# Finding the biaxial strain in the (11-20) plane that gives La2O3 (P-3m1) the wanted effective electron mass

Goal: find the biaxial strain in the (11-20) plane at which La2O3 (P-3m1) has an effective electron mass of 1.20 mₑ, give or take 0.01 mₑ. Method: r2SCAN in the unnamed code. All structures come from an earlier relaxation with PBEsol. The settings we could run are -4.5, -3, -1.5 and 0 %. Nothing in between was computed.

The first calculation, at 0 %, gives 1.28 mₑ. The value from the first run is too high, and that run used the end setting of the range. So the only settings worth trying are on the opposite side. With -3 % the result is 1.20 mₑ. Close enough to the target of 1.20 mₑ. Done after two runs.